A series of Stillinger-Weber calculations in LAMMPS was undertaken to establish the biaxial strain in the (11-20) plane at which the density of ZnS (P6_3mc) lies within 0.009 g/cm³ of 4.173 g/cm³. The runs are restricted to -2.4, -1.2, 0, +1.2 and +2.4 %, and no other settings are available.

The initial run was made at 0 % and produced 4.097 g/cm³. The value obtained so far is too low. Since stretching a crystal usually lowers its density, the next run was made at −1.2 %, which gives 4.135 g/cm³. A linear estimate from the last two results places the target at about −2.4 %. The run was made at −2.4 %, the closest setting available, and yielded 4.176 g/cm³. This value agrees with the target of 4.173 g/cm³ within the tolerance, and the search ends here.